Here we want to know what biaxial strain in the (001) plane brings the Poisson's ratio of GaSb (zinc blende) to 0.260, within a tolerance of 0.002. Each step is a calculation with PBEsol using Quantum ESPRESSO 7.5. Before you choose, check which settings are available. The calculations exist only for -2, -1, 0, +1 and +2 %.

At 0 %, the first run comes out at 0.249. Too low so far. One run is not enough to tell the direction, so the next calculation is at +1 %, giving 0.240. A straight line through the last two runs reaches the target at about -1.2 %. The nearest available setting is -1 %, which gives 0.261. The run at -1 % gives 0.261, close enough to 0.260. We can stop here after three runs.